Question: at which share of Si replaced by Ge does the lattice parameter a of CuPdSi4 (R-3m) reach 4.302 Å, within 0.009 Å? Calculations with PBE in the unnamed plane-wave code answer it. Runs are available only at 0, 25, 50, 75 and 100 %.

At 75 %, the first run gives 4.263 Å. This is below the target. To find the direction, a second run is made at 50 %. It gives 4.223 Å. The last two runs, joined by a straight line, point to about 99 %. The closest available setting is 100 %, which gives 4.306 Å. This meets the target of 4.302 Å. No further runs.